# Finding the pressure that gives CsKCl2 (R-3m) a chosen lattice parameter a

At what pressure does the lattice parameter a of CsKCl2 (R-3m) come to 4.187 Å, give or take 0.020 Å? This search answers the question with PBEsol calculations run in VASP. Runs are available at 0, 2, 4 and 6 GPa and at no other settings.

We begin at 4 GPa and obtain 4.326 Å. The value obtained so far is too high. Since pressure usually shortens the lattice parameters, the next run uses 6 GPa, which gives 4.188 Å. The result is close enough to the target of 4.187 Å, and no further runs are needed.